Calculations with HSE06 in VASP determine the electron affinity of 11 films that contain antimony, one at a time, until one comes to 3.406 eV, within 0.040 eV. All calculations use crystal structures relaxed previously with LDA. The table lists the band gap of each candidate from earlier calculations.

| candidate | crystal structure | film | band gap (eV) |
|---|---|---|---|
| Ga4SbAsP2(11-20) | – | 8 Å, As at the surface | 1.59 |
| AlGaSbAs(11-20) | P3m1 | 8.3 Å | 1.63 |
| GaSb(110) | zinc blende | 10.7 Å | 1.03 |
| GaInSb2(100) | Pmn2_1 | 8.8 Å | 1.55 |
| Ga3SbP2(11-20) | P3m1 | 6.0 Å | 0.79 |
| Al2SbAs(11-20) | R3m | 18.7 Å | 1.13 |
| Ga4BiSbP2(11-20) | – | 8 Å, Bi at the surface | 1.41 |
| Bi3SbTe5Se(010) | Cm | 8.6 Å | 0.78 |
| Sb4Te3S3(010) | C2/m | 8.1 Å | 1.32 |
| B2SbAs(11-20) | R3m | 7.0 Å | 1.01 |
| InSb(110) | zinc blende | 4.6 Å | 1.78 |

Among films that contain antimony, a larger band gap has mostly gone with a smaller electron affinity in earlier results. The search uses this to pick the next candidate.

For Ga3SbP2(11-20), the first candidate, the electron affinity comes out as 4.705 eV. The target lies below this value, so InSb(110), at a larger band gap of 1.78 eV, is calculated next: 3.385 eV. This crystal meets the target of 3.406 eV, so the search stops here.